Among 13 crystals that contain oxygen, which one has a minimum direct gap of 3.298 eV to within 0.090 eV? I find out by calculating candidates one by one with HSE06, in VASP. The structures used here had been relaxed beforehand with PBE+D3(BJ), not with the method of the calculations themselves. Each candidate's mean atomic mass is given below. These values are known before the search starts.

```
candidate,structure,mean atomic mass (u)
Zn3CdSn2O6,Pmm2,53
PtSO,R3m,81
SbBrO,P4/nmm,73
BaGeCO,P3m1,59
NaBiO2,P4mm,66
TaNbMo2O11,R3m,43
Sn3PbO4,Pmm2,78
InClO,Pmmn,55
TiZnBi2O6,P4mm,63
NbIBrO,C2,79
ZrP2H2O6,P-3m1,23
V2O5,P-1,26
GeO2,P4_2/nmc,35
```

I choose candidates with the help of earlier results for crystals that contain oxygen: in these, the mean atomic mass and the minimum direct gap mostly move in opposite directions, so a higher mean atomic mass points to a smaller minimum direct gap.

Beginning with ZrP2H2O6, I get 6.075 eV. Since the result lies above the target, I choose a candidate with a higher mean atomic mass. It is NaBiO2 (66 u), and the result is 2.147 eV. A straight line through the last two results puts the target at a mean atomic mass of about 53 u. Of the candidates left, Zn3CdSn2O6 comes nearest with 53 u, and it gives 0.952 eV. The result for Zn3CdSn2O6 moved away from the target, against the rule of thumb, so mean atomic mass is not all that counts. I continue the search. To bring the value up I take V2O5, whose mean atomic mass of 26 u is lower. It yields 3.294 eV. The search is complete after four runs, since this is the crystal sought.